We want to know at which biaxial strain in the (001) plane the mean nearest-neighbour distance of ScAlIn2N4 (P2/m) comes to 2.160 Å, allowing 0.002 Å either way. PET-OMAD-S calculations in UPET 0.3.1 will tell us. In this exercise, calculations are limited to -2, -1, 0, +1 and +2 %.

Starting at 0 %, we obtain 2.179 Å.

The current value is too high. We know that stretching a crystal usually moves its atoms apart. That points to -2 % as the next setting, and it gives 2.160 Å. That is close enough to the target of 2.160 Å, and we stop after two runs.